This entry tracks a search for the strain along [001] under uniaxial stress that brings the transverse strain of Al2CoRu (P4/mmm) to -0.729 %, within 0.070 %, using MACE-MPA-0 calculations in MACE. Bear in mind that we can only look at -3, -1.5, +1.5 and +3 %, since those are the settings for which runs can be done here.

The search begins at -3 %, which gives 0.750 %. The value so far is too high. Since a crystal that is stretched in one direction usually shrinks across it, the next setting to try is -1.5 %, which gives 0.366 %.

A straight line through the last two runs reaches the target at about +2.8 %. The nearest available setting is +3 %, which gives -0.732 %. The search is finished: the result lies within the tolerance, reached in three runs.